Selection of a crystal with a given shear modulus from a set of crystals that contain manganese

A shear modulus of 37.53 GPa, within 1.00 GPa, is sought among 10 crystals that contain manganese. For this purpose, the candidates are calculated individually with SevenNet at the SevenNet-0 level.

The candidates are listed below together with their volume per atom, taken from earlier calculations.

| candidate | volume per atom (Å³) |
|---|---|
| MnFeCo5Pt (Pmmm) | 11.6 |
| MnCoAs4 (P2/m) | 15.7 |
| MnFe2Ni (Pmmm) | 11.8 |
| Ti2MnCdO6 (R3) | 11.7 |
| Mn3Fe3Ni2 (P4mm) | 10.8 |
| ZrHfMn (Imma) | 18.5 |
| ScMnNi2P2 (Pmn2_1) | 12.8 |
| Mn3Ga2Fe3 (Amm2) | 12.0 |
| Mn6InSnC2 (P4/mmm) | 12.0 |
| Mn5HgSe2S4 (P3m1) | 24.5 |

Among crystals that contain manganese, earlier results indicate that the shear modulus is mostly lower where the volume per atom is larger. This trend was used in selecting candidates.

The calculation for MnFeCo5Pt, chosen as the first candidate, gives 46.49 GPa. A crystal with a larger volume per atom is required because the result lies above the target. ScMnNi2P2, with a volume per atom of 12.8 Å³, is calculated next and gives 52.02 GPa. For ScMnNi2P2, the deviation from the target increased rather than decreased, indicating that the volume per atom does not fully account for the result. The search proceeds nonetheless. With the result above the target, ZrHfMn is selected next for its larger volume per atom of 18.5 Å³. This yields 22.97 GPa. Assuming a linear relation between the last two points, the target corresponds to a volume per atom of roughly 15.6 Å³. Among the candidates left, MnCoAs4 is closest at 15.7 Å³, and it yields 37.16 GPa. This crystal is thus the one sought, and no further candidates were calculated. In total, four runs were made.